Screening films that contain germanium for a target ionisation energy

Which of 15 films that contain germanium has an ionisation energy of 4.71 eV, within 0.05 eV, is determined by calculating the ionisation energy of one candidate at a time with PBE in GPAW. Earlier calculations give the following values of band gap for the candidates.

```
candidate	crystal structure	film	band gap (eV)
CsGeBr3(11-20)	R3m	12.0 Å	2.2
GeSnTeSe(11-20)	R3m	6.3 Å	0.5
Si4GeC3(010)	Cm	8.1 Å	0.5
Ge3C(11-20)	–	7 Å, Ge at the surface	0.2
ZrGeO4(010)	Cmmm	16.9 Å	0.9
SiGe2C3(010)	Cm	6.4 Å	0.3
Ge3Sn(11-20)	R3m	12.7 Å, H-capped	0.2
Ge2Sn2Te3Se(010)	Cm	4.3 Å	0.7
Ba6SiGeI4(010)	Fdd2	7.1 Å	0.5
Ge2BiSbTe5(010)	Cm	6.2 Å	0.8
SrCdGeTe4(100)	P-42m	12.6 Å	0.6
MgGeN2(11-20)	P3m1	6.5 Å	1.0
Si3Ge(001)	C2/m	20.0 Å, H-capped	0.8
Ge4SnTe4S(010)	Cm	6.3 Å	0.7
Si4GeSn(010)	Imm2	4.0 Å, H-capped	1.5
```

Earlier results show that for films that contain germanium the ionisation energy is mostly higher when the band gap is larger. The choice of candidates follows this trend. The search begins with Si4GeSn(010), which gives 4.81 eV. This is above the target, so a crystal with a smaller band gap is taken next: ZrGeO4(010), with a band gap of 0.9 eV. It gives 7.14 eV. The value for ZrGeO4(010) runs counter to the rule of thumb and moves away from the target. Factors other than the band gap evidently contribute, and further candidates are examined. As the result lies above the target, Ge3C(11-20) is chosen next for its smaller band gap of 0.2 eV. It yields 4.48 eV. A linear estimate from the last two results puts the target near a band gap of 0.3 eV. The nearest remaining candidate is SiGe2C3(010) (0.3 eV), which yields 4.69 eV. The value is within the tolerance of the target, so this is the crystal that was looked for, and four runs were needed.